Wanted is the pressure at which the density of FeSb2S4 (Pnma) comes to 5.64 g/cm³, give or take 0.03 g/cm³. The answer comes from calculations with r2SCAN in VASP 6.6.1. Runs are possible only at 0, 2, 4 and 8 GPa.

The first run is at 0 GPa and gives 4.98 g/cm³. So far the value is too low. It is known that pressure raises the density. This points to 4 GPa as the next setting. The result is 5.37 g/cm³. A straight line through the last two runs reaches the target near 6.8 GPa. The nearest available setting is 8 GPa, which gives 5.64 g/cm³. This matches the target of 5.64 g/cm³ within the tolerance. The search stops here.

The runs, in the order in which they were made, are as follows.

| pressure (GPa) | density (g/cm³) |
|---|---|
| 0 | 4.98 |
| 4 | 5.37 |
| 8 | 5.64 |